### Setting biaxial strain in the (001) plane for a target band gap in GaInP2 (P-4m2)

Which biaxial strain in the (001) plane gives GaInP2 (P-4m2) a band gap of 1.697 eV? The tolerance is 0.008 eV. Runs with GLLB-SC in GPAW settle this. These calculations start from structures relaxed with PBEsol. The permitted settings are 0, +0.8, +1.6 and +2.4 %. Runs at other settings are not possible.

Run one is at 0 %. It gives 1.850 eV. The opening run used the extreme setting at one end. Its value lay above the target. The remaining candidates all lie on one side of it. Of these, +0.8 % comes next. It yields 1.804 eV.

By a linear estimate, the target lies near +2.66 %. The next run uses +2.4 %, which is nearest. It gives 1.696 eV. This lies within the tolerance, and the search ends.

The following table records each run described above, from first to last.

| strain (%) | band gap (eV) |
|---|---|
| 0 | 1.850 |
| 0.8 | 1.804 |
| 2.4 | 1.696 |